## Films that contain magnesium: crystal with a given ionisation energy

Of 8 films that contain magnesium, one with an ionisation energy of 5.995 eV, within 0.030 eV, is sought. Each candidate is calculated in turn with PBE+D3(BJ) in SIESTA 5.4.2. Before these calculations, the structures had been relaxed with PBEsol.

Band gap of the candidates, from earlier calculations:

| candidate | crystal structure | film | band gap (eV) |
|---|---|---|---|
| MgCd4Se5(100) | I-4m2 | 8.6 Å | 1.79 |
| Mg3TeSeS(100) | Imm2 | 6.4 Å | 2.24 |
| MgZn2CdO4(010) | Cm | 8.3 Å | 1.45 |
| MgZnSeS(11-20) | R3m | 4.0 Å | 3.07 |
| MgCdSe2(110) | I-42d | 8.5 Å | 2.27 |
| Mg3ZnSe4(11-20) | R-3m | 9.6 Å | 0.76 |
| MgSn2O5(001) | Cmcm | 5.1 Å | 0.17 |
| MgZnO2(11-20) | R3m | 6.5 Å | 2.21 |

In earlier results for films that contain magnesium, the ionisation energy is mostly higher where the band gap is larger. This is used to select among the candidates.

First, MgZnSeS(11-20). Result: 6.116 eV. Too high. Next candidate, smaller in band gap: MgCdSe2(110) (2.27 eV), with 6.088 eV. Too high, so a crystal with a smaller band gap is next: Mg3TeSeS(100), with band gap 2.24 eV. It gives 5.321 eV. No crystal found. The band gap sought lies between 2.24 eV and 2.27 eV, as follows from the results so far and the rule guiding the search. None of the remaining untried candidates has a band gap there. Closest value: 6.088 eV, for MgCdSe2(110).